Using SIESTA 5.4.2 at the LDA level, we search for the pressure at which Ti2CuW3 (C2) attains a volume per atom of 14.193 Å³, to within 0.030 Å³. Runs are available exclusively at 0, 3, 6 and 12 GPa, and no intermediate settings were examined.

The first calculation, at 6 GPa, gives 14.520 Å³.

The present value is too high. Because pressure lowers the volume per atom, the appropriate next setting is 12 GPa, and this yields 14.195 Å³.

The result agrees with 14.193 Å³ to within the tolerance, so the search ends here, after two runs in total.